For TiWO5 (Cc), the biaxial strain in the (100) plane is sought that yields a volume per atom of 12.09 Å³, with a tolerance of 0.02 Å³. Answers are obtained from PBE calculations carried out with VASP 6.6.1. In the present work, only the settings 0, +0.8, +1.6 and +2.4 % were accessible to calculation.

We begin at 0 %, which gives 11.79 Å³. The current value is too low. As stretching a crystal usually gives it more volume, the appropriate next setting is +0.8 %, for which the calculation returned 11.94 Å³. The straight line through the preceding two runs meets the target at roughly +1.60 %. At the nearest available setting, +1.6 %, the result is 12.08 Å³. This meets the target: at +1.6 %, the value is 12.08 Å³, after three runs in total.